We search for the biaxial strain in the (110) plane that brings the mean nearest-neighbour distance of HfC (rock salt) to 2.324 Å, with a tolerance of 0.001 Å. Each run uses PBE in VASP 6.6.1. The calculations can be set up for the following settings and no others: -1, -0.5, 0, +0.5 and +1 %.

A first run at −0.5 % returns 2.312 Å. So far the result is too low. We know that stretching a crystal usually moves its atoms apart. This points to +0.5 % as the next setting, which gives 2.327 Å. Since the runs at −0.5 % and +0.5 % bracket the target, we try 0 % in between and get 2.324 Å. The value is close enough to the target, so the search ends after three runs.